The task is to identify, from 12 crystals of space group C222, a crystal whose formation energy equals -0.38 eV/atom within 0.05 eV/atom. I proceed candidate by candidate, calculating the formation energy with PBEsol in GPAW.

The following table summarises the volume per atom of each candidate, taken from calculations carried out earlier.

```
candidate   volume per atom (Å³)
NiAgSn8                   23.489
AuPdSn8                   24.093
Ta2MoSi6                  14.014
TiMo2Si6                  13.449
Ti2WGe6                   15.217
SiC2O6                     9.888
Ti2WSi6                   13.630
HfW2Si6                   14.116
Ta2NbGe6                  15.843
Nb3Si4As2                 14.910
TiC2O6                    11.358
ZrHfTi2Si8                15.002
```

Earlier results for crystals of space group C222 show that those with a larger volume per atom mostly have a higher formation energy. I use this to guide the choice of the next candidate.

1. For Ta2MoSi6, the first candidate, I obtain -0.56 eV/atom.
2. As the value is too low, I went on to Ta2NbGe6, whose volume per atom of 15.843 Å³ is larger. The calculation gives -0.38 eV/atom.

The search is over: this is the crystal that meets the target of -0.38 eV/atom.